We look for the pressure that brings the maximum zone-centre phonon frequency without LO shift of ZrHfCN (P4/mmm) to 553.19 cm⁻¹ (tolerance 0.80 cm⁻¹), using PBE in CP2K 2026.2. Runs are possible only at 0, 1.5, 3 and 4.5 GPa.

We start at 0 GPa and get 537.77 cm⁻¹. The first run sits at an end of the available range, and its value is too low. This leaves settings on one side only. The next run uses 3 GPa and gives 548.23 cm⁻¹.

A linear estimate places the target at about 4.4 GPa. Since 4.5 GPa is the nearest available setting, the next run uses it and gives 553.14 cm⁻¹. That is within the tolerance. The search ends after three runs.